The question is at which share of O replaced by S the lattice parameter c of MgAl2O4 (Cmcm) reaches 9.418 Å, within 0.003 Å. I answered it with HSE06 calculations in the unnamed plane-wave code. I can only run it at 0, 2.5, 4.17 and 6.25 %.

Starting at 4.17 %, I got 9.396 Å.

That lies below the target. A second run at 6.25 % was needed to find the direction. It gives 9.419 Å.

So the answer is 6.25 %, where the result is 9.419 Å. The search took two runs.

For exactly 9.418 Å, interpolation between the runs gives about 6.16 %.